## Effective hole mass of crystals that contain oxygen and selection of a candidate

Among 12 crystals that contain oxygen, a crystal with an effective hole mass of 0.646 mₑ ± 0.080 mₑ is sought. Candidates are calculated one after another using VASP 6.6.1 at the r2SCAN level.

Values of minimum direct gap from earlier calculations are given for all candidates in the following table.

| candidate | minimum direct gap (eV) |
|---|---|
| HfTiPb2O6 (I4mm) | 3.02 |
| MgZn3O4 (Cc) | 1.84 |
| TlCu7O4 (C2/m) | 0.82 |
| WSiSn2O8 (R3m) | 2.63 |
| TaVBi2O8 (P2/c) | 2.93 |
| LuYSi2O7 (C2/c) | 5.35 |
| CaHfAl2O6 (R32) | 4.53 |
| AlHO2 (Pa-3) | 6.50 |
| BaSrPt2O6 (P-6m2) | 2.31 |
| SiGeSn4O8 (P3m1) | 1.68 |
| NaAg7O4 (R-3m) | 0.85 |
| TiSiO4 (C2) | 4.15 |

In earlier results for crystals that contain oxygen, the minimum direct gap and the effective hole mass mostly rise together: a larger minimum direct gap goes with a larger effective hole mass. This trend is used in selecting the next candidate.

Starting with MgZn3O4, a value of 0.796 mₑ was obtained. As the last result is too high, NaAg7O4, with a smaller minimum direct gap (0.85 eV), was calculated next and gave 0.625 mₑ. The result lies within the tolerance, and the crystal is taken as the one that was looked for.